# Setting the mean nearest-neighbour distance of Zr3HfO8 (Amm2): a search over shear strain between [001] and [010]

The question is which shear strain between [001] and [010] brings the mean nearest-neighbour distance of Zr3HfO8 (Amm2) to 2.0666 Å, within 0.0005 Å. Calculations with PET-OMat-S in UPET 0.3.1 answer it. Runs are available only at 0, +1.8, +3.6 and +5.4 %.

Starting at 0 %, the calculation gives 2.0722 Å.

Run one sat at the edge of the available settings and came out too high. With one side left to search, +1.8 % is next. Result: 2.0702 Å.

By a linear estimate the target lies at about +5.0 %. The next run is at the nearest available setting, +5.4 %: 2.0627 Å.

From a straight line through the two latest results, the target is expected near +3.5 %. At +3.6 %, the nearest setting available, the result is 2.0667 Å.

This meets the target of 2.0666 Å within tolerance, so no further runs are needed.